# Finding the biaxial strain in the (100) plane at which CuBSe2 (I-42d) reaches a target volume per atom

The question is at which biaxial strain in the (100) plane the volume per atom of CuBSe2 (I-42d) reaches 16.8 Å³, within 0.1 Å³. This can be answered with calculations using HSE06 in the unnamed code. Runs can be set up at -4.5, -3, -1.5 and 0 %, but not at any setting other than these.

Starting at −4.5 %, the calculation gives 16.2 Å³.

The value so far is too low. Since stretching a crystal usually gives it more volume, the next setting to try is −1.5 %, which gives 16.7 Å³. This result is close enough to 16.8 Å³, and the search ends after two runs.